We look for the biaxial strain in the (11-20) plane that brings the density of NbGaC2 (P6_3mc) to 5.80 g/cm³, within 0.01 g/cm³, using WC calculations in SIESTA. The accessible settings are limited to -1.5, 0, +1.5 and +3 %.

A first run at -1.5 % yields 5.89 g/cm³. The result so far is too high. As stretching a crystal usually lowers its density, the search moves to +1.5 %, which yields 5.70 g/cm³. A linear estimate from the last two runs gives about -0.1 %. The next run uses the nearest setting, 0 %, and gives 5.80 g/cm³. The result is close enough to 5.80 g/cm³, and the search is complete after three runs.